Which of 8 crystals of space group Im-3m that contain tungsten has a mean nearest-neighbour distance of 2.68 Å, to within 0.03 Å? The mean nearest-neighbour distance is obtained candidate by candidate from r2SCAN calculations in the unnamed plane-wave code.

The table below lists the candidates together with their known mean atomic mass.

| candidate | mean atomic mass (u) |
|---|---|
| Au5W3 | 192.05 |
| W3Mo5 | 128.91 |
| Na3W4O12 | 52.44 |
| Li3W4O12 | 49.90 |
| TaW7 | 183.48 |
| K3W4O12 | 54.98 |
| Au7W | 195.33 |
| W3MoO12 | 52.47 |

Among crystals of space group Im-3m that contain tungsten, a higher mean atomic mass has in earlier results mostly gone together with a larger mean nearest-neighbour distance, and the selection follows this relation. Calculated first, Au5W3 has a mean nearest-neighbour distance of 2.80 Å. This is too high, so a crystal with a lower mean atomic mass is taken next: TaW7, whose mean atomic mass is 183.48 u. It gives 2.76 Å. As the result exceeds the target, the next candidate has a lower mean atomic mass. This is W3Mo5, at 128.91 u, which gives 2.73 Å. A result above the target calls for a crystal with a lower mean atomic mass. The next candidate, K3W4O12 (54.98 u), gives 2.07 Å. The search ended without a match. The results so far and the rule that guided the search place the wanted crystal at a mean atomic mass between 54.98 u and 128.91 u, but none of the untried candidates lies in that range. The closest result was that of W3Mo5, at 2.73 Å.